One at a time, 9 crystals that contain gallium are examined with rev-vdW-DF2 in VASP 6.6.1 to find a crystal whose mean nearest-neighbour distance comes to 2.389 Å, within 0.050 Å. The mean atomic mass is already known for each candidate and is listed in the following table.

| candidate | structure | mean atomic mass (u) |
|---|---|---|
| GaPSe3 | R-3 | 67.5 |
| GaBN2 | P-62m | 27.1 |
| CsGaO2 | P4/mmm | 58.7 |
| GaTe | R3m | 98.7 |
| Ga2TeS2 | I4_1md | 66.2 |
| GaBN2 | Amm2 | 27.1 |
| GaGeBi3Te7 | P3m1 | 138.5 |
| GaInPI | P4mm | 85.6 |
| GaSe | P-6m2 | 74.3 |

For crystals that contain gallium, earlier work suggests a general tendency: where the mean atomic mass is higher, the mean nearest-neighbour distance is mostly larger as well. The search makes use of this.

The search starts with GaGeBi3Te7, which gives 3.012 Å. The last result lies above the target, which points to a crystal with a lower mean atomic mass. GaTe, at 98.7 u, produces 2.572 Å. The target should lie near a mean atomic mass of 82.1 u, by a straight line through the last two results. GaInPI has 85.6 u, the nearest value left. The calculation gives 2.830 Å. With GaInPI, the value moved in the wrong direction, a reminder that the mean atomic mass is only a rough guide. The search proceeds. Since the value is too high, the next candidate should have a lower mean atomic mass. Ga2TeS2, with 66.2 u, gives 2.362 Å. This is the crystal the search was meant to find, and it took four runs to reach it.